**Screening crystals with the fluorite structure by Fermi velocity**

This entry searches 9 crystals with the fluorite structure for one with a Fermi velocity of 5.47 ×10⁵ m/s, allowing 0.10 ×10⁵ m/s. I calculate candidates in turn with PW91, using FLEUR. These calculations start from structures relaxed earlier with PBEsol. The mean atomic mass of each candidate is already known and is listed below.

| candidate | mean atomic mass (u) |
|---|---|
| LuH2 | 59 |
| CoSi2 | 38 |
| TiSi2 | 35 |
| NiSi2 | 38 |
| NbH2 | 32 |
| RuSi2 | 52 |
| TiH2 | 17 |
| LaH2 | 47 |
| VH2 | 18 |

For crystals with the fluorite structure, those whose mean atomic mass is higher have mostly had a Fermi velocity that is higher as well, according to earlier results. That guides which candidate comes next.

The calculation for TiSi2, the first candidate, gives 3.54 ×10⁵ m/s. Below target. The next choice is RuSi2, with a higher mean atomic mass of 52 u, giving 5.56 ×10⁵ m/s. So this is the crystal that fits the target of 5.47 ×10⁵ m/s. The search ends after two runs.